**Tuning the minimum direct gap of Ge (diamond) by thickness of a hydrogen-capped film with (001) faces**

Goal: find the thickness of a hydrogen-capped film with (001) faces that brings the minimum direct gap of Ge (diamond) to 0.616 eV, give or take 0.080 eV. Method: PBE, code: GPAW. The setup allows runs at 4.3, 8.5, 12.8 and 17.1 Å and at nothing in between.

We start at 4.3 Å and get 2.043 eV.

The first run sat at one end of the available range and came out too high, so only settings on one side remain. The next run uses 12.8 Å and gives 0.645 eV.

This is close enough to the target of 0.616 eV, and the search stops after two runs.